**Determination of the biaxial strain in the (0001) plane at which Pt3Se5S (P3m1) attains a specified in-plane stress**

This entry determines, by calculations with PBE+D3(BJ) in GPAW 26.7.0, the biaxial strain in the (0001) plane that brings the in-plane stress of Pt3Se5S (P3m1) to 2.004 GPa within 0.400 GPa. The settings open to calculation are restricted to -2, -1, +1 and +2 %.

The search begins at +2 %, which gives 3.771 GPa. Given that more stretching needs more tensile stress, a value that is too high points towards +1 %. The run at that setting gives 1.908 GPa. The result meets the target within the tolerance, and the search stops here, after two runs.